Out of 13 crystals of space group R3m, one is sought whose mean nearest-neighbour distance equals 1.707 Å within 0.020 Å. The mean nearest-neighbour distance is computed candidate by candidate with HSE06 in VASP 6.6.1.

The table below lists the candidates together with their mean atomic mass, which is already known.

```
candidate   mean atomic mass (u)
In7As3P4                    82.3
InCdPS                      72.6
CuSiSbS                     61.4
BaScNbSnO6                  49.0
CuSiAsS                     49.7
ZnAlPSe                     50.6
Sc4ZnAs4S                   57.7
InBN2                       38.4
CuSiPS                      38.7
MgSe                        51.6
ZnHg2PbSe4                 123.7
ZnHg2PbTe4                 148.0
CuSiBiS                     83.2
```

For crystals of space group R3m, those with a higher mean atomic mass have mostly shown a larger mean nearest-neighbour distance in earlier results. The choice of the next candidate follows this pattern.

First, ZnHg2PbSe4 is examined. Its mean nearest-neighbour distance is 2.642 Å. Since the result is too high, a candidate with a lower mean atomic mass is chosen. CuSiPS has a mean atomic mass of 38.7 u and gives 2.168 Å. The result is above the target. Moving to a lower mean atomic mass leads to InBN2, whose mean atomic mass is 38.4 u. The calculation gives 1.699 Å. This is the crystal that was looked for. No further candidate needs to be examined.